Choosing among crystals of three elements by band gap

We have 16 crystals of three elements. We look for one with a band gap of 1.744 eV, within 0.200 eV. Each candidate is calculated separately with HISS, using the unnamed plane-wave code. The crystal structures were relaxed beforehand with HSE06. The mean atomic mass of each candidate is already known. It is listed below.

| candidate | mean atomic mass (u) |
|---|---|
| Sr2SnO4 (Cmce) | 51 |
| TiZnO3 (R-3) | 32 |
| Bi2SO2 (Pnnm) | 96 |
| BaMoO4 (I4_1/a) | 50 |
| PbZrO3 (Imma) | 69 |
| In4AsP3 (P3m1) | 78 |
| MgNiO3 (R-3) | 26 |
| Cd5S4O (I-4m2) | 71 |
| SrMg2As2 (P-3m1) | 57 |
| CdSn4Se5 (I4/m) | 98 |
| Mg2Hg3Te5 (I-4m2) | 129 |
| V2CuO6 (P-1) | 29 |
| Zn2CdSe3 (I2_12_12_1) | 80 |
| Ba3MoO6 (C2/m) | 60 |
| MgZn2P2 (P-3m1) | 43 |
| Ca2Ge3O8 (C2/m) | 33 |

Earlier results for crystals of three elements show that those with a higher mean atomic mass mostly have a smaller band gap. We use this to choose the next candidate.

For Mg2Hg3Te5, the first candidate, we get 1.332 eV.

The value is below the target. The next candidate should have a lower mean atomic mass. We take CdSn4Se5, whose mean atomic mass is 98 u. The result is 0.471 eV.

For CdSn4Se5 the value moved the wrong way. The rule of thumb fails here. The mean atomic mass alone does not decide the result. We continue. We are too low. A crystal with a lower mean atomic mass should help. Zn2CdSe3 has 80 u and gives 1.648 eV.

This matches the target of 1.744 eV, so this crystal is the answer.